Finding the biaxial strain in the (0001) plane that gives AlGa2InO6 (R3) its wanted density

Calculations with PBE in VASP tell us at which biaxial strain in the (0001) plane the density of AlGa2InO6 (R3) equals 6.13 g/cm³ within 0.01 g/cm³. Only the settings -1.5, -1, -0.5 and 0 % are available for a run, and the search stays within them.

At 0 %, the first calculation yields 6.01 g/cm³. At this point the value is too low. The next run uses -1 %, because stretching a crystal usually lowers its density, and it gives 6.09 g/cm³. Drawing a straight line through the last two results, we expect the target at about -1.50 %. The closest setting we can use is -1.5 %, which yields 6.13 g/cm³. With this value inside the tolerance, no further run is needed.